Which of 16 crystals of space group I-4m2 has a minimum direct gap of 1.19 eV, within 0.10 eV? We calculate the minimum direct gap with r2SCAN in VASP, one candidate at a time. The crystal structures had been relaxed beforehand with PBEsol. Here is the mean atomic mass of each candidate, known before the search begins.

```json
[
  {"candidate": "AlGa2Sb3", "mean atomic mass (u)": 88.62},
  {"candidate": "YSc2InN4", "mean atomic mass (u)": 43.71},
  {"candidate": "AlIn4As5", "mean atomic mass (u)": 86.09},
  {"candidate": "SiGe9", "mean atomic mass (u)": 68.18},
  {"candidate": "Si4Ge5Sn", "mean atomic mass (u)": 59.42},
  {"candidate": "MgCd4O5", "mean atomic mass (u)": 55.39},
  {"candidate": "Zn2CdSe3", "mean atomic mass (u)": 80.01},
  {"candidate": "Ga2InAs2P", "mean atomic mass (u)": 72.51},
  {"candidate": "Mg5TeS4", "mean atomic mass (u)": 37.74},
  {"candidate": "Al3Ga4BiAs6", "mean atomic mass (u)": 72.74},
  {"candidate": "AlIn2AsP2", "mean atomic mass (u)": 65.58},
  {"candidate": "GaIn2As3", "mean atomic mass (u)": 87.35},
  {"candidate": "LaV2BiO8", "mean atomic mass (u)": 48.15},
  {"candidate": "ZrHfSi2O8", "mean atomic mass (u)": 37.82},
  {"candidate": "Al3Sb2P", "mean atomic mass (u)": 59.24},
  {"candidate": "Al7SbAs6", "mean atomic mass (u)": 54.30}
]
```

Among crystals of space group I-4m2, a higher mean atomic mass usually goes with a smaller minimum direct gap, according to earlier results. This helps us decide which candidate to try next.

1. We begin with GaIn2As3, which gives 0.24 eV.
2. The value lies below the target, so we turn to Al3Ga4BiAs6, whose mean atomic mass of 72.74 u is lower. It comes out at 0.73 eV.
3. A linear estimate from the last two results suggests a mean atomic mass of roughly 59.02 u. Al3Sb2P, with 59.24 u, is the nearest candidate left, and its result is 1.19 eV.

Al3Sb2P comes out at 1.19 eV, which meets the target, so we can stop here after three runs.